### Finding the biaxial strain in the (001) plane that gives Si3Ge3N8 (Pm) a target density

At what biaxial strain in the (001) plane does the density of Si3Ge3N8 (Pm) come to 4.520 g/cm³, within 0.010 g/cm³? To find out, we ran PET-MAD-S 1.6+D3(BJ) calculations in UPET 0.3.1 at several settings. The calculations can only be carried out at -3, -2, -1 and 0 %, so the answer has to come from among these settings.

Starting from 0 %, the result is 4.375 g/cm³. Our current value is too low. Physics points the way here: stretching a crystal usually lowers its density. Following that, we moved to −1 % and obtained 4.430 g/cm³. From a straight line through the previous two points, the target should lie at roughly −2.6 %. Running at the nearest setting, −3 %, gives 4.545 g/cm³. Because the runs at −3 % and −1 % lie on either side of the target, we run at −2 % next and obtain 4.486 g/cm³. We have to stop here without a match. The settings −3 % and −2 % sit next to each other, and their results bracket the target of 4.520 g/cm³, but both miss it by more than the tolerance allows. The better one is −3 %, at 4.545 g/cm³, and a straight line between them crosses the target near −2.6 %.